Search over share of Zr replaced by Li for a prescribed lattice parameter a of ZrN (rock salt)

This section describes a search for the share of Zr replaced by Li that brings the lattice parameter a of ZrN (rock salt) to 4.548 Å, within 0.001 Å. All runs use HSE06 in the unnamed code. The set of admissible settings is restricted to 0, 3.7, 6.25 and 12.5 %.

Starting at 3.7 %, the value obtained is 4.555 Å. The target has been exceeded. A second point is needed to determine the direction, so a run at 12.5 % follows, giving 4.538 Å. A linear estimate based on the last two results places the target near 7.3 %. The run is made at the closest available setting, 6.25 %, and yields 4.548 Å. The result at 6.25 %, 4.548 Å, lies within the tolerance, and the search ends after three runs.